We seek the thickness of a film with (11-20) faces at which CoPdO2 (R-3m) has a mean nearest-neighbour distance of 1.908 Å, to within 0.001 Å, and determine it with PBE calculations in Quantum ESPRESSO 7.5. For this question the available settings are 4.3, 5.7, 7.2 and 8.6 Å, and the answer must be drawn from among them.

We begin at 4.3 Å and obtain 1.882 Å.

A value that is too low at the very edge of the range leaves only one side to search. Of the settings on that side, 7.2 Å comes next. It gives 1.903 Å.

The direction was right but the distance too small. The next run, at 8.6 Å, gives 1.908 Å.

This is close enough to the target, and no further run is needed.